Matching a target minimum direct gap within crystals that contain gallium

10 crystals that contain gallium are candidates. Target minimum direct gap: 1.5 eV, within 0.1 eV. Each is calculated in turn with LDA in Quantum ESPRESSO. Before these runs, each structure was relaxed with r2SCAN+D3(BJ). Known mean atomic mass of the candidates:

| candidate | structure | mean atomic mass (u) |
|---|---|---|
| ZnGa2S4 | I-4 | 47.58 |
| AlGaBN3 | Cm | 24.92 |
| GaInSe2 | P3m1 | 85.62 |
| GaS | P-6m2 | 50.89 |
| Ga2SeS | P3m1 | 62.62 |
| Ga8Te3Se5 | P3m1 | 83.46 |
| Ga4TeSe2S | P3m1 | 74.56 |
| MgGa2SiO6 | P-6m2 | 28.78 |
| GaInTeSe | R3m | 97.78 |
| GaInS2 | P3m1 | 62.17 |

For crystals that contain gallium, earlier results link a higher mean atomic mass mostly to a smaller minimum direct gap, which guides the next choice.

1. Run 1 is GaInTeSe, with minimum direct gap at 0.3 eV.
2. The result is too low, so GaInS2 follows, its mean atomic mass lower at 62.17 u. Result 0.8 eV.
3. The value lies below the target, and a candidate with a lower mean atomic mass is taken: ZnGa2S4 (47.58 u), which gives 2.2 eV.
4. By a straight line through the last two points, the target lies near 54.88 u in mean atomic mass. GaS (50.89 u) is nearest and gives 1.5 eV.

This crystal lies within tolerance of the target, and the search is complete.